**Finding the biaxial strain in the (0001) plane at which AlInO3 (R3c) has the desired band gap**

Calculations with PBEsol, run in SIESTA 5.4.2, are used to find the biaxial strain in the (0001) plane that gives AlInO3 (R3c) a band gap of 2.30 eV within 0.02 eV. Calculations are possible at -2, -1, 0, +1 and +2 % and at no other settings.

The first run, at 0 %, gives 2.40 eV. The result exceeds the target. To find which way to go, a further run is made at +2 %, which gives 2.18 eV. The last two runs, joined by a straight line, point to about +0.9 %. At +1 %, the nearest setting available, the result is 2.29 eV. The result lies within the tolerance of the target value, so the search is complete after three runs.